## Biaxial strain in the (11-20) plane as a control on the density of GaAs (wurtzite)

The task was to find the biaxial strain in the (11-20) plane that brought the density of GaAs (wurtzite) to 5.000 g/cm³, within 0.020 g/cm³. Calculations were done with GFN1-xTB in tblite. The available runs covered -3, -1.5, 0, +1.5 and +3 % and no other settings.

The first run, at -3 %, gave 5.180 g/cm³. Because stretching a crystal usually lowers its density, and the value so far was too high, we moved to 0 %. It gave 4.991 g/cm³. The value was within the tolerance, which ended the search.